We want the pressure at which Zr3HfO8 (Amm2) has a lattice parameter c of 10.2762 Å. A deviation of up to 0.0200 Å is acceptable. The calculations use PBE in VASP. Only the settings 0, 5, 10 and 15 GPa are open to us.

We begin at 0 GPa. The result is 10.5351 Å. At this point the value is too high. A known fact helps here: pressure usually shortens the lattice parameters. It points the search toward 5 GPa. The value for 5 GPa is 10.3836 Å. A straight line through the last two runs reaches the target at about 8.5 GPa. The nearest available setting is 10 GPa. It gives 10.2623 Å. The target was 10.2762 Å. This result lies within the tolerance, so we stop after three runs.